Which of the crystals that contain gallium has the wanted band gap

Among 10 crystals that contain gallium, find one with a band gap of 0.9 eV to within 0.1 eV. Each candidate needs its own PBE calculation in SIESTA 5.4.2. Structural relaxation was done first, with PBEsol, not with the method used for the values here. The known values of mean atomic mass for the candidates are as follows.

```
candidate            mean atomic mass (u)
AlGa2InAs4 (P-4m2)                  72.62
MnGa2O4 (spinel)                    36.91
SrLaGaO4 (I4mm)                     51.46
AlGaO3 (R3)                         28.94
Ga4Ni (I4/mmm)                      67.52
Li2La2GaIn11 (Fmm2)                101.53
Ga4As3P (Amm2)                      66.83
Ga4InAs2P3 (R3m)                    63.65
Li4Zn3GaAg8 (Pm-3m)                 72.29
Sc2GaBN4 (Pm)                       28.31
```

We use a rule from earlier results for crystals that contain gallium. A higher mean atomic mass usually comes with a smaller band gap. This guides the choice.

1. First up is AlGaO3, with a result of 3.9 eV.
2. That is too high. So we pick a crystal with a higher mean atomic mass: AlGa2InAs4, whose mean atomic mass is 72.62 u. It gives 0.5 eV.
3. The last two results, joined by a straight line, point to a mean atomic mass of roughly 67.48 u. Next: Ga4Ni (67.52 u), result 0.0 eV.
4. So Ga4Ni moved us away from the target. The rule of thumb fails here, and the mean atomic mass is not the whole story. The search goes on. A lower mean atomic mass should bring the value up. So we try SrLaGaO4, at 51.46 u. The result is 3.4 eV.
5. A straight line through the last two results puts the target at a mean atomic mass of about 63.27 u. Of the candidates left, Ga4InAs2P3 comes nearest, at 63.65 u, and it gave 0.9 eV.

This is the crystal we were looking for.